**Screening crystals that contain cadmium for a target maximum zone-centre phonon frequency without LO shift**

Among 12 crystals that contain cadmium, which one has a maximum zone-centre phonon frequency without LO shift of 271 cm⁻¹? The tolerance is 10 cm⁻¹. Candidates are calculated one after another with PBE in VASP. The candidates and their bulk moduli, known from earlier calculations, are shown in the table below.

```
candidate           bulk modulus (GPa)
BeCdSeS (P3m1)                      57
CaCdAsI (Pmm2)                      19
Li6CdO4 (P4_2/nmc)                  79
Cd3TeSeS (Cm)                       44
Mg2Cd2TeSe3 (Pmm2)                  42
Zn3Cd2SeS4 (R3m)                    59
Mg2Cd2TeSe3 (P3m1)                  42
Mg2Cd2TeS3 (P3m1)                   47
BeCdSi2P4 (I-4)                     83
MgCd2Se2S (P-3m1)                   65
MnCdS2 (P-3m1)                      76
ZnBeCdS3 (P3m1)                     66
```

Within crystals that contain cadmium, the bulk moduli and maximum zone-centre phonon frequencies without LO shift from earlier results mostly rise together. A higher bulk modulus thus points to a higher maximum zone-centre phonon frequency without LO shift. This guides which candidate is tried next.

The search begins with ZnBeCdS3, which gives a maximum zone-centre phonon frequency without LO shift of 582 cm⁻¹. The target is lower than this result. A candidate with a lower bulk modulus is therefore chosen. CaCdAsI, at 19 GPa, gives 226 cm⁻¹. The result falls short of the target. So we choose Mg2Cd2TeSe3 (Pmm2), whose bulk modulus is higher at 42 GPa. Its result is 274 cm⁻¹. This matches the target of 271 cm⁻¹ within the tolerance. It is the crystal that was sought.